Calculations with PBEsol in VASP 6.6.1 were run to find the share of Ti replaced by Nb that brings the longitudinal speed of sound of TiC (rock salt) to 9.97 km/s, within 0.07 km/s. At present, runs can be set up at 0, 25, 50 and 100 % only.

At 25 %, the first run gives 9.77 km/s.

With the value below the target and only one run so far, a second run at 0 % is needed. It yields 10.13 km/s.

Here no available setting meets the tolerance. The target of 9.97 km/s falls between the results for the adjacent settings 0 % and 25 %. The closest result is 10.13 km/s, from 0 %. On a straight line between the two, the target would lie at about 11 %.